# Finding the right density of states near the Fermi level among films with (001) faces

We looked among 12 films with (001) faces for one whose density of states near the Fermi level came to 0.336 states/eV per atom, within 0.020 states/eV per atom, calculating one candidate after another with PW91 in SIESTA 5.4.2. For each candidate, the mean nearest-neighbour distance was known from previous calculations. These values are collected in the following table.

| candidate | crystal structure | film | mean nearest-neighbour distance (Å) |
|---|---|---|---|
| TiW4(001) | C2/m | 8.2 Å | 2.615 |
| WMo2(001) | Fmmm | 13.3 Å | 2.697 |
| Sc3Ag4Au2(001) | – | 14 Å, Au at the surface | 2.874 |
| TiGaN2(001) | – | 8 Å, Ti at the surface | 2.112 |
| PtSi(001) | Pnma | 6.0 Å | 2.434 |
| ScAg2(001) | – | 14 Å, Ag at the surface | 2.937 |
| OsO2(001) | rutile | 6.4 Å | 1.894 |
| ZrNi(001) | Cmcm | 10.2 Å | 2.587 |
| Sc3Cu2Ag4(001) | – | 14 Å, Cu at the surface | 2.823 |
| Cr3S4(001) | C2/m | 16.2 Å | 2.330 |
| Sc3Zn2Ag4(001) | – | 14 Å, Zn at the surface | 2.916 |
| Cu(001) | fcc | 8.9 Å | 2.534 |

For films with (001) faces, earlier results suggested that a larger mean nearest-neighbour distance usually meant a higher density of states near the Fermi level, so the search followed that lead. Sc3Ag4Au2(001) was calculated first. Its density of states near the Fermi level came to 0.726 states/eV per atom. Too high, and the search moved to a smaller mean nearest-neighbour distance, choosing Cr3S4(001) (2.330 Å), which gave 0.325 states/eV per atom. This was the crystal in question, since its value lay within the tolerance of the target.